# The formation energy of crystals of space group Immm and the search for a given value

Which of 12 crystals of space group Immm has a formation energy of -0.57 eV/atom, within 0.09 eV/atom? To find out, I calculated the formation energy of the candidates one at a time with LDA in SIESTA. Earlier calculations provide the mean nearest-neighbour distance for all of the candidates, which I list here.

```
candidate  mean nearest-neighbour distance (Å)
VPd2                                     2.642
Sc3FeC4                                  1.855
SiGeSn2O8                                1.856
BiSbSe3                                  2.904
Nb3RuO8                                  1.993
Ti2MoN3                                  2.080
Mg5Se4S                                  2.663
YSc2N3                                   2.238
VPt2                                     2.657
NbVSn2O8                                 1.984
NiRu2Si6                                 2.320
VNi2                                     2.461
```

Earlier results for crystals of space group Immm show that those with a larger mean nearest-neighbour distance mostly have a higher formation energy. I used this to guide the choice of candidates. Starting with BiSbSe3, I obtained a formation energy of -0.13 eV/atom. As the value was too high, I moved to VPt2, whose mean nearest-neighbour distance of 2.657 Å is smaller. It gave -0.59 eV/atom. The target is met by VPt2, at -0.59 eV/atom, after two runs in all.